This page tracks a search for the pressure that brings the mean nearest-neighbour distance of NbN (WC type) to 2.2213 Å within 0.0010 Å, with each run done in VASP 6.6.1 at the r2SCAN level. Runs are only possible at the following settings: 0, 3, 6, 9 and 12 GPa.

At 0 GPa, the first calculation yields 2.2305 Å. Our current value is too high. Physics points the way here: pressure usually brings the atoms closer together. Following that, we moved to 6 GPa and obtained 2.2177 Å. Drawing a straight line through the last two results puts the target near 4.3 GPa, so we run at 3 GPa, the closest setting available, and get 2.2239 Å. No available setting gives a result within the tolerance. The target, 2.2213 Å, falls between what 3 GPa and 6 GPa produce, and these two are neighbours in the range. Of them, 3 GPa comes closest at 2.2239 Å. Interpolating linearly between the two results puts the target at roughly 4.3 GPa.